Using PBEsol in VASP, I look for the share of As replaced by N at which GaAs (zinc blende) reaches a heat capacity at 300 K of 20.3 J/(K·mol of atoms), within 0.3 J/(K·mol of atoms). The settings I can compute are limited to 0, 25, 50, 75 and 100 %.

At 25 %, the result is 22.7 J/(K·mol of atoms). The value is above the target. To find the direction, I run a second point at 50 %, which gives 21.7 J/(K·mol of atoms). The linear estimate from the last two runs is about 85 %. I run the closest setting, 75 %, and get 20.3 J/(K·mol of atoms). The value is close enough to 20.3 J/(K·mol of atoms), so I end the search after three runs.